Using LAMMPS with MEAM, we search for the biaxial strain in the (001) plane at which Mn3Fe2Ni5 (P4/mmm) reaches a mean nearest-neighbour distance of 2.476 Å, within 0.001 Å. Calculations are available only at the following settings: -0.75, 0, +0.75 and +1.5 %.

A first run at +0.75 % yields 2.481 Å. The value so far is too high. Since stretching a crystal usually moves its atoms apart, the next setting should lie on the side this indicates, so we try -0.75 %. It gives 2.470 Å. A straight line through the last two runs reaches the target at about +0.07 %. The nearest available setting is 0 %, which gives 2.476 Å. This is within the tolerance of the target, so the search ends here.